A crystal with a set electron affinity among films that contain tellurium

Goal: find among 13 films that contain tellurium one with an electron affinity of 3.791 eV within 0.050 eV. Candidates are calculated one after another using HSE06@PBE in GPAW. Geometry relaxation was done separately, using PBE.

The following table gives the band gap of each candidate. All values come from earlier calculations.

| candidate | crystal structure | film | band gap (eV) |
|---|---|---|---|
| Cd3Te2S(100) | I-4m2 | 6.8 Å | 1.860 |
| MgZnTe2(110) | Pmc2_1 | 7.8 Å | 2.857 |
| CdTe(10-10) | wurtzite | 16.2 Å | 1.687 |
| Al2TeC(11-20) | R3m | 7.3 Å | 1.577 |
| ZnCdTeSe(11-20) | P3m1 | 4.4 Å | 3.109 |
| ZnCdHgTe3(010) | Cm | 6.9 Å | 1.902 |
| Mg6Te2SeS3(10-10) | P31m | 19.2 Å | 3.143 |
| BeTe(10-10) | wurtzite | 13.8 Å | 2.750 |
| MgCd2Te3(11-20) | P3m1 | 4.7 Å | 2.884 |
| Cd3Te2Se(11-20) | P3m1 | 6.9 Å | 2.075 |
| TeO2(010) | P2_12_12_1 | 7.7 Å | 4.337 |
| CsLiTeO4(100) | I-4 | 6.0 Å | 4.920 |
| ZnTe(11-20) | wurtzite | 8.7 Å | 2.793 |

Among films that contain tellurium, a larger band gap mostly goes with a smaller electron affinity. This is known from earlier results. The search uses it to pick candidates.

Mg6Te2SeS3(10-10) is calculated first. It gives 3.254 eV.

The result is below the target. Cd3Te2Se(11-20) has a smaller band gap (2.075 eV) and is tried next. It gives 3.803 eV.

The target was 3.791 eV. This crystal meets it. No further candidates are needed.